The aim is to find, among 14 crystals that contain lutetium, one with a maximum zone-centre phonon frequency without LO shift of 815 cm⁻¹, within 20 cm⁻¹. We calculate the maximum zone-centre phonon frequency without LO shift for one candidate at a time with SevenNet-0 in SevenNet.

Here is the mean atomic mass of every candidate, known beforehand:

| candidate | mean atomic mass (u) |
|---|---|
| LuScTa2O8 (Cm) | 59.2 |
| LuScPCl (R3m) | 71.6 |
| LuSc2AlO6 (P-6m2) | 38.8 |
| Lu2AlGaO6 (Cm) | 54.3 |
| BaLuAl4Ge4 (P2/m) | 71.1 |
| Lu2YAlO6 (R-3) | 56.2 |
| Lu3PbS4 (Pm-3m) | 107.5 |
| LuMnCoSi2 (I-4m2) | 69.0 |
| LaLuAl2O6 (Imm2) | 46.4 |
| Lu2ScAlO6 (I4/m) | 51.8 |
| La2LuAlO6 (P3m1) | 57.6 |
| LuGaO3 (C2/m) | 58.5 |
| Lu2AlFeO6 (I4/m) | 52.9 |
| LaLu5Al2O12 (Cm) | 63.0 |

For crystals that contain lutetium, earlier results point to a rule: a higher mean atomic mass usually means a lower maximum zone-centre phonon frequency without LO shift. That guides the choice of candidates.

We start with Lu2AlFeO6, which gives 788 cm⁻¹.

The result is below the target, so the next candidate should have a lower mean atomic mass. Lu2ScAlO6, with 51.8 u, comes out at 807 cm⁻¹.

With 807 cm⁻¹, Lu2ScAlO6 reaches the target. It took two runs.